From a set of 16 crystals of two elements, a crystal with a longitudinal speed of sound of 5.619 km/s is sought, with a tolerance of 0.080 km/s. The longitudinal speed of sound is computed for one candidate at a time using MEAM in LAMMPS 22 Jul 2025.

The table below lists the previously calculated mean nearest-neighbour distance for each of the candidates.

```
candidate           mean nearest-neighbour distance (Å)
MnNi3 (Cu3Au type)                                2.518
ZrAg (P4/nmm)                                     2.912
Co3Pd2 (C2/m)                                     2.578
Ni8W (I4/mmm)                                     2.500
Li5Mg3 (Cmmm)                                     2.932
CoCu3 (Cmmm)                                      2.534
NiPd (WC type)                                    2.651
NiPd5 (P-3m1)                                     2.679
Fe4Co3 (R3)                                       2.488
MnCo3 (Cmmm)                                      2.431
AlN (NiAs type)                                   2.078
Ni3Pd (Pmmm)                                      2.513
CuPd3 (Cu3Au type)                                2.692
Co3Cu2 (Immm)                                     2.488
MnFe6 (C2/m)                                      2.483
CrNi3 (P-6m2)                                     2.501
```

For crystals of two elements, previous results indicate that the longitudinal speed of sound is mostly lower where the mean nearest-neighbour distance is larger. The next candidate is chosen on this basis.

Starting with CoCu3, the result obtained is 5.279 km/s. The value lies below the target. The search therefore moves to Fe4Co3, whose mean nearest-neighbour distance of 2.488 Å is smaller, and obtains 5.927 km/s. Since the result exceeds the target, the next candidate should have a larger mean nearest-neighbour distance. MnNi3, at 2.518 Å, is selected and yields 5.638 km/s. The value agrees with the target of 5.619 km/s within the tolerance, so this crystal is the one being looked for.